# A scan over the share of Ga replaced by Si to reach a wanted maximum gap near the Fermi level for GaInTeSe (R3m)

This search asks which share of Ga replaced by Si gives GaInTeSe (R3m) a maximum gap near the Fermi level of 0.967 eV, within 0.020 eV. The calculations are done with r2SCAN+D3(BJ) in the unnamed plane-wave code. Runs can be done at 0, 6.25, 11.11 and 25 %, but not at any setting in between or beyond.

We start at 6.25 % and get 0.864 eV. The value is below the target, but one run alone cannot tell us which way to move. A second run at 11.11 % gives 0.792 eV. This took us further from the target, so we switch sides and run at 0 %. The result is 0.954 eV. This result is close enough, so no further runs are needed.

Here is the full list of runs, kept in the order in which we made them.

```
share replaced (%)  max. gap near the Fermi level (eV)
6.25                                             0.864
11.11                                            0.792
0                                                0.954
```